The aim is to find the pressure at which the lattice parameter a of MgAlInO4 (R3m) reaches 3.3046 Å, to within 0.0020 Å. The lattice parameter a is calculated with MACE-MPA-0 in MACE 0.3.16. Calculations are available only at the following settings: 0, 1.5, 3 and 4.5 GPa.

A first calculation at 0 GPa gives 3.3160 Å. As the result to date is too high, and because pressure usually shortens the lattice parameters, the search moves to 1.5 GPa. This gives 3.3054 Å. As this falls within the tolerance, the search is complete.